Target: a bulk modulus of 53.7 GPa, with a tolerance of 2.0 GPa. Candidates: 13 crystals that contain bismuth. Each is calculated in turn with PET-MAD-S 1.6+D3(BJ) in UPET. Earlier calculations give the following values of mean nearest-neighbour distance for the candidates:

```
candidate           mean nearest-neighbour distance (Å)
ScBi2SbTe6 (R3m)                                 3.0076
Ba6BiAsN2 (Fm-3m)                                2.9322
Bi2Sb4Te7Se2 (Cm)                                2.9569
LiBiF4 (R-3m)                                    2.1915
BiSbTe3 (R3m)                                    3.0560
BiAsN2F2 (C2/c)                                  1.8064
TaBiF8 (Cmmm)                                    2.0044
Bi2Sb2Te2SeS3 (Pm)                               2.7890
V2AlBiO8 (P-1)                                   1.7936
BiSbN2F2 (C2/c)                                  2.0743
Ca2Mg4Bi3P (Cm)                                  2.8245
Li2InBiS4 (C2/m)                                 2.6322
BiSb3Te2Se4 (Pm)                                 2.8353
```

Among crystals that contain bismuth, a larger mean nearest-neighbour distance has mostly gone with a lower bulk modulus in earlier results, and this guides which candidate we try.

1. For Li2InBiS4, the first crystal calculated, the bulk modulus is 50.0 GPa.
2. The result is below the target, which points to a crystal with a smaller mean nearest-neighbour distance. For LiBiF4, with a mean nearest-neighbour distance of 2.1915 Å, the value obtained is 52.0 GPa.

The value is within the tolerance, so the search ends with this crystal after two runs.